Calculations with PBEsol in GPAW are carried out at several values of the pressure until the c-axis Drude plasma energy of Ru (hcp) lies within 0.010 eV of 9.600 eV. Calculations are available at the following settings only: 0, 2.5, 5 and 10 GPa.

At 5 GPa, the starting point, the result is 9.726 eV.

This is too high, and a single run cannot show which way to move, so a second run is made at 0 GPa. It gives 9.600 eV.

The result meets the target within the tolerance, and the search stops here, after two runs.